**Looking for a target shear modulus among crystals of space group Amm2**

Which of these 14 crystals of space group Amm2 reaches a shear modulus of 44 GPa (within 5 GPa)? We check one candidate after another with r2SCAN calculations in VASP. We start from the mean nearest-neighbour distance of the candidates, which earlier calculations have already provided.

| candidate | mean nearest-neighbour distance (Å) |
|---|---|
| Si5GeSn2 | 2.42 |
| Si3Ge5 | 2.40 |
| HfPN3 | 1.72 |
| AlB3As4 | 2.13 |
| AlB3P4 | 2.03 |
| SiGe7 | 2.43 |
| ZrTiAl4O10 | 1.87 |
| GaB3Sb4 | 2.33 |
| Cd4Te3Se | 2.75 |
| Cd4TeSeS2 | 2.60 |
| B4BiP3 | 2.00 |
| Ga4As3P | 2.41 |
| B4SbP3 | 1.99 |
| B4AsP3 | 1.97 |

In earlier results for crystals of space group Amm2, the crystals with a lower shear modulus were mostly the ones with a larger mean nearest-neighbour distance, so we use the mean nearest-neighbour distance to guide the search. First up is Cd4TeSeS2, with a shear modulus of 16 GPa. To bring the value up, we choose a crystal with a smaller mean nearest-neighbour distance, namely Ga4As3P (2.41 Å). The result is 50 GPa. A linear estimate from the last two results points to a mean nearest-neighbour distance of roughly 2.44 Å. The closest remaining candidate is SiGe7, at 2.43 Å, which gives 41 GPa. This is close enough to the target of 44 GPa, so the search ends with this crystal after three runs.